Calculations with r2SCAN, carried out in VASP for one candidate after another, are used to find which of 15 crystals of three elements has a mean nearest-neighbour distance of 1.66 Å within 0.05 Å. The following table gives the mean atomic mass, known already, for all candidates.

| candidate | structure | mean atomic mass (u) |
|---|---|---|
| Rb6Br4O | R-3c | 77.13 |
| Si3GeO8 | P-4 | 23.74 |
| Ga4N3F3 | Cm | 37.79 |
| InAg4Bi | P-6m2 | 125.88 |
| In2PN | Cm | 68.66 |
| Cd4PbS5 | C2/m | 81.71 |
| TiTa3Si8 | C222 | 67.95 |
| GaAlN2 | Cm | 31.18 |
| Nb2CN | Fd-3m | 52.96 |
| In4Sb3N | P-43m | 104.82 |
| ZrTi9Ge6 | Amm2 | 59.86 |
| TaNb3N4 | Pm-3m | 64.46 |
| Y2ScN3 | Immm | 44.13 |
| In4AsP3 | I-42m | 78.39 |
| BeSiN2 | P-6m2 | 16.28 |

Within crystals of three elements, earlier results show the mean nearest-neighbour distance mostly rising as the mean atomic mass does, so that a higher mean atomic mass points to a larger mean nearest-neighbour distance. This guides the selection.

1. The search starts with In4Sb3N. Its mean nearest-neighbour distance is 2.48 Å.
2. With the last value too high, Y2ScN3 is taken next, as its mean atomic mass (44.13 u) is lower. The calculation yields 2.35 Å.
3. This is too high, so a crystal with a lower mean atomic mass comes next: BeSiN2, with 16.28 u. It gives 1.68 Å.

Here the target of 1.66 Å is met, and the crystal in question has been found after three runs.